## A screen of crystals of four elements for a given effective hole mass

Target: an effective hole mass of 1.349 mₑ ± 0.060 mₑ, sought among 13 crystals of four elements. Each candidate is a separate LDA calculation in SIESTA. The crystal structures had been relaxed beforehand with PBEsol, not with the method used for these calculations. Values of band gap from earlier calculations are listed for every candidate below.

```
candidate           band gap (eV)
Al3Ga3In2N8 (Pm)             1.61
Sr2NbBiO6 (I4/m)             2.13
HfGe2SnO8 (P2/m)             1.12
Li2TaNbO6 (R-3)              2.71
AlGa2In2P5 (R3m)             0.87
CsNbWO6 (Imma)               2.67
Ti2GePbO6 (P4/mmm)           1.77
YSc3GaN5 (Cm)                0.35
Mg2Zn4Te3S3 (P3m1)           0.70
InBiC3N6 (R3c)               2.52
Si2GeSnO8 (Cmm2)             2.19
Al3Ga2As4P (I-4m2)           1.17
GaAsP2Se6 (P2_1)             0.49
```

For crystals of four elements, earlier results link a larger band gap to a larger effective hole mass in most cases, so candidates were chosen with this in mind.

1. The search begins with AlGa2In2P5, whose effective hole mass comes out at 0.206 mₑ.
2. The value is below the target, so Si2GeSnO8 is chosen for its larger band gap of 2.19 eV. Its result is 1.352 mₑ.

This crystal is therefore the one sought, and the search ends here.